Calculations with rVV10, run in VASP 6.6.1, are used to find the share of Se replaced by S that brings the volume per atom of PtSeO (P3m1) to 15.1 Å³, allowing 0.1 Å³ either way. Only certain settings are open to the calculations here, namely 0, 25, 50, 75 and 100 %.

A first calculation at 0 % comes out at 15.8 Å³. The search began at an extreme setting, and the result came out too high. That leaves settings on one side only. Trying 25 % next gives 15.6 Å³. We are heading the right way but have not gone far enough, so 75 % comes next. It gives 15.1 Å³. The result is within the tolerance, so the search finishes after three runs.